At what pressure does the lattice parameter b of GaIn3As2P2 (Amm2) come to 8.2558 Å, within 0.0040 Å? Calculations with PBEsol in VASP answer this. The available settings are limited to 0, 0.5, 1 and 2 GPa.

Starting at 0 GPa, the result is 8.2945 Å. Our current value is too high, and pressure usually shortens the lattice parameters. The search therefore moves to 1 GPa, which gives 8.2541 Å. The result falls within the tolerance, so the search is finished after two runs. Between the runs, the value would pass exactly 8.2558 Å at about 0.958 GPa, judging by interpolation.